The aim was to find the biaxial strain in the (001) plane at which the maximum zone-centre phonon frequency without LO shift of MgZn2O3 (I-4m2) reached 542.75 cm⁻¹, within 2.00 cm⁻¹. Calculations with SevenNet-l3i5 in SevenNet 0.13.0 were used. Runs were possible only at -2.4, -1.2, 0, +1.2 and +2.4 %.

The first run, at +1.2 %, gave 553.82 cm⁻¹.

One run above the target left the direction open, so the next was made at +2.4 %. It gave 541.41 cm⁻¹.

As this lay within the tolerance, the search stopped here, having used two runs.

Interpolating between runs, exactly 542.75 cm⁻¹ would have been reached at about +2.27 %.